One candidate at a time, the ionisation energy of 11 films with (100) faces that contain oxygen is calculated with LAK in VASP 6.6.1 until one comes to 8.2 eV within 0.2 eV. Structures come from an earlier relaxation with PBE.

For each candidate, the band gap from earlier calculations is as follows.

```
candidate	crystal structure	film	band gap (eV)
ZrO2(100)	–	9 Å, Zr at the surface	3.362
CO2(100)	P4_12_12	8.2 Å	5.755
MgPbO2(100)	P4/nmm	9.6 Å	1.547
AlGaO3(100)	C2/m	5.9 Å	3.728
NbVO5(100)	Pmn2_1	7.4 Å	2.515
CaPbO2(100)	Pmma	4.9 Å	2.458
TiSnPb2O6(100)	I4/m	8.5 Å	2.159
BaSeO4(100)	Pnma	4.6 Å	4.701
Y2Si3N4O3(100)	P-42_1m	7.6 Å	1.823
LaAlO3(100)	I4/mcm	10.8 Å	4.268
SiGeO4(100)	C2	4.2 Å	4.937
```

Earlier results suggest that, within films with (100) faces that contain oxygen, the ionisation energy is mostly higher where the band gap is larger. This informs the next choice. The first candidate is LaAlO3(100), with an ionisation energy of 6.5 eV. Too low, so the search moves to a larger band gap and takes CO2(100), with 5.755 eV. The result is 9.9 eV. By a linear estimate, the target corresponds to a band gap of about 5.011 eV. Of the remaining candidates, SiGeO4(100) is closest at 4.937 eV. Its result is 8.6 eV. The straight line through the two latest results meets the target at a band gap near 4.685 eV. The next candidate, BaSeO4(100) (4.701 eV), returns 7.4 eV. Search closed without a match. On the results so far and the rule guiding the search, the wanted crystal should have a band gap between 4.701 eV and 4.937 eV, but none of the untried candidates falls within that range. The nearest result was that of SiGeO4(100), at 8.6 eV.